**Finding the biaxial strain in the (100) plane at which GaIn3S4 (Cm) reaches a target mean nearest-neighbour distance**

I ask at which biaxial strain in the (100) plane the mean nearest-neighbour distance of GaIn3S4 (Cm) reaches 2.4288 Å, within 0.0020 Å, and answer this with r2SCAN+D3(BJ) calculations in GPAW. I could only run calculations at -2, -1, 0, +1 and +2 %, so the answer is restricted to these settings.

My first run, at 0 %, gives 2.4478 Å. At this point my result was too high. It is known that stretching a crystal usually moves its atoms apart, so the next setting I chose was -2 %, and it yielded 2.4300 Å. The result agrees with 2.4288 Å within the tolerance, which concluded the search. In total I made two runs.